The question is at which pressure the lattice parameter a of Zn3AlPt3Sn (Amm2) reaches 4.1264 Å, within 0.0050 Å. Calculations with PBE in VASP answer it. Runs are available only at 0, 3, 6 and 12 GPa.

At 0 GPa, the first run gives 4.2247 Å. So far the result is too high. Because pressure usually shortens the lattice parameters, the search moved to 3 GPa. That run gave 4.1974 Å. The last two runs, joined by a straight line, point to about 10.8 GPa. The next run is at 12 GPa, the nearest setting. It gives 4.1269 Å. This value lies close enough to the target of 4.1264 Å. The search is complete.